The biaxial strain in the (111) plane at which NaF (rock salt) reaches a target band gap

To find the biaxial strain in the (111) plane for which the band gap of NaF (rock salt) is 7.01 eV (within 0.01 eV), I ran a series of SCAN calculations in GPAW. The structures used here are those obtained from an earlier relaxation with PBEsol. Only -0.75, 0, +0.75 and +1.5 % can be used as settings.

Starting at 0 %, I obtain 7.05 eV. The value is too high. Since one run alone does not indicate the direction, I tried +0.75 % next and obtained 6.98 eV. I could not find a setting within the tolerance. The target of 7.01 eV falls between the results for the adjacent settings 0 % and +0.75 %. The nearest result is that of +0.75 %, 6.98 eV. Linear interpolation between the two gives an estimate of about +0.43 % for the target.